# A screen of crystals that contain cadmium by formation energy

The question addressed here is which of 11 crystals that contain cadmium reaches a formation energy of -1.474 eV/atom, allowing a deviation of 0.040 eV/atom. Candidates were calculated singly with MACE-MPA-0 in MACE.

The table below gives, for each candidate, the volume per atom obtained in earlier calculations.

| candidate | structure | volume per atom (Å³) |
|---|---|---|
| Zn4CdO5 | Imm2 | 13.2 |
| CaCdPtSn | Amm2 | 22.8 |
| K4ZnCd3O6 | P1 | 18.4 |
| CdSnAsP | R3m | 27.9 |
| Zn5Cd3S8 | Cm | 22.3 |
| Mg4CdTeS4 | R3m | 26.0 |
| Cd2Pb2Te3Se | Pmmm | 31.0 |
| CdZnS2 | P3m1 | 23.1 |
| Cd2Ag2AsPO8 | Amm2 | 13.7 |
| ZnCdHg2S4 | Cm | 25.0 |
| ZnCd2Se2S | I-4m2 | 26.7 |

The selection is guided by earlier results for crystals that contain cadmium: in these, a larger volume per atom mostly goes with a higher formation energy.

The value obtained for ZnCd2Se2S, the starting candidate, is -0.662 eV/atom.

The next candidate is K4ZnCd3O6, selected for its smaller volume per atom of 18.4 Å³, since the previous value was too high. Its result is -1.304 eV/atom.

As the result exceeds the target, the search moves to a smaller volume per atom. The next candidate, Cd2Ag2AsPO8 (13.7 Å³), yields -1.400 eV/atom.

The value lies above the target. Zn4CdO5, whose volume per atom is smaller at 13.2 Å³, is therefore calculated next and gives -1.470 eV/atom.

This is the crystal that was looked for, and the search concludes after four runs.